Question: which of 11 crystals of four elements has a minimum direct gap of 1.1 eV, within 0.1 eV? The minimum direct gap is calculated with PBE in CP2K 2026.2, one candidate at a time.

Candidates and their known mean atomic mass:

```
candidate,structure,mean atomic mass (u)
BaCa2AsP,P4mm,65
Ga5SbAs2P2,I-4m2,68
MgTi2PbO6,I4mm,42
Ti4SN4O,Cm,30
ZrTlCuS3,Cmcm,76
Zr2Co2SbAs,R3m,83
Zn3CdSe2S2,P3m1,66
HfGe2SnO8,Cm,48
Sr2Zr2S3O3,Pmmm,50
SrAl2SnO6,Imm2,36
ZrSn2Pb3O9,Amm2,73
```

Trend for crystals of four elements from earlier results: higher mean atomic mass, mostly smaller minimum direct gap. The search follows this trend.

1. ZrSn2Pb3O9 is taken first. Result: 2.0 eV.
2. Too high. Moving to a higher mean atomic mass, Zr2Co2SbAs (83 u) is calculated next and gives 1.1 eV.

This crystal satisfies the tolerance for the target value 1.1 eV, which ends the search after two runs.